The question is which of 12 hafnium-doped crystals has a substitution energy of -0.46 eV, within 0.04 eV. I calculated the substitution energy one candidate at a time with SevenNet-l3i5 in SevenNet.

Here is the distance to the site's neighbours for each candidate, taken from earlier calculations:

\begin{tabular}{lrrr}
\hline
candidate & crystal structure & defect & mean distance to neighbours (Å) \\
\hline
CrMoC2 & P6\_3/mmc & Hf-doped, cell of 32 atoms & 2.247 \\
Nb3B2 & P4/mbm & Hf-doped, cell of 30 atoms & 2.509 \\
Ti3NbSi8 & Cm & Hf-doped, cell of 24 atoms & 2.741 \\
ZnS & wurtzite & Hf-doped, cell of 36 atoms & 2.431 \\
NbW2CN2 & P3m1 & Hf-doped, cell of 24 atoms & 2.297 \\
Cu & fcc & Hf-doped, cell of 27 atoms & 2.631 \\
Ti3Au & Pm-3n & Hf-doped, cell of 32 atoms & 3.016 \\
TiSi2 & Fddd & Hf-doped, cell of 36 atoms & 2.737 \\
YZrN2 & R-3m & Hf-doped, cell of 28 atoms & 2.268 \\
TiC & rock salt & Hf-doped, cell of 32 atoms & 2.230 \\
TiGe2SnO6 & R3m & Hf-doped, cell of 40 atoms & 2.095 \\
Ta2Nb2C3 & R3m & Hf-doped, cell of 28 atoms & 2.243 \\
\hline
\end{tabular}

For hafnium-doped crystals, earlier results show that those with a larger distance to the site's neighbours mostly have a higher substitution energy, so I used that to guide the choice.

The first candidate is Hf-doped Ti3Au, and its substitution energy comes out as 0.30 eV. With the value too high, the next candidate is Hf-doped Cu, with a smaller distance to the site's neighbours (2.631 Å). It yields 0.28 eV. Since the value is too high, the next choice is Hf-doped YZrN2, whose distance to the site's neighbours is smaller at 2.268 Å. The result is -0.25 eV. Fitting a straight line to the last two results, the target should be at a distance to the site's neighbours of roughly 2.124 Å. The closest remaining candidate is Hf-doped TiGe2SnO6 (2.095 Å), which gives -1.62 eV. Linearly, the last two results point to a distance to the site's neighbours of about 2.241 Å. The nearest remaining crystal is Hf-doped Ta2Nb2C3 with 2.243 Å. It comes out at -0.45 eV. So this is the crystal I was looking for.